The goal is the biaxial strain in the (100) plane that brings the density of Lu4NbAlO10 (Cc) to 7.140 g/cm³, within 0.020 g/cm³. We calculate with PBE in the unnamed code. For this question, the data set offers runs at -3.6, -2.4, -1.2 and 0 % and nowhere else.

We start at -2.4 % and obtain 7.229 g/cm³. So far the result is too high. Because stretching a crystal usually lowers its density, the next run uses 0 % and obtains 7.036 g/cm³. A straight line through the last two runs reaches the target at about -1.3 %. The nearest available setting is -1.2 %, which gives 7.134 g/cm³. With this result inside the tolerance, the search is complete.

The following table records all runs from this section in the order they ran.

<table>
<tr><th>strain (%)</th><th>density (g/cm³)</th></tr>
<tr><td>-2.4</td><td>7.229</td></tr>
<tr><td>0</td><td>7.036</td></tr>
<tr><td>-1.2</td><td>7.134</td></tr>
</table>